### Screening of crystals of space group Pm-3m that contain oxygen for a given mean nearest-neighbour distance

Which of 12 crystals of space group Pm-3m that contain oxygen has a mean nearest-neighbour distance of 2.76 Å, within 0.03 Å? Mean nearest-neighbour distance is calculated for one candidate at a time with PBEsol in Quantum ESPRESSO. The candidates and their known mean atomic mass:

```
candidate	mean atomic mass (u)
Ba3MgO4	62.5
BaCd3O4	67.3
Ca4S3O	34.1
Ba4Se3O	100.3
CaMg3O4	22.1
Fe3NiO	48.4
Na3AuO	56.4
Ca3ZnO4	31.2
Ca4Se3O	51.7
BaSr3O4	58.0
Sc3AlO	35.6
Sr3PbO	97.2
```

Trend used for selection, valid for crystals of space group Pm-3m that contain oxygen: a higher mean atomic mass usually goes with a larger mean nearest-neighbour distance, according to earlier results.

The search starts with Na3AuO, which gives 2.47 Å. The value is too low. BaCd3O4, whose mean atomic mass is higher at 67.3 u, is calculated next and gives 2.48 Å. Below target. A candidate with a higher mean atomic mass is taken: Sr3PbO, mean atomic mass = 97.2 u, giving 2.77 Å. Search complete: this crystal meets 2.76 Å.